We sought the pressure at which the lattice parameter b of Co4Si3Ge (P2_1) reaches 4.374 Å within 0.003 Å, using r2SCAN calculations in the unnamed plane-wave code. Calculations are available only at the following settings: 0, 2.5, 5, 7.5 and 10 GPa.

The first run, at 7.5 GPa, gives 4.387 Å.

Because pressure usually shortens the lattice parameters, a value that is too high indicates on which side the target lies. The next run was therefore made at 10 GPa and yielded 4.373 Å. This agrees with the target of 4.374 Å within the tolerance, and the search ends after two runs.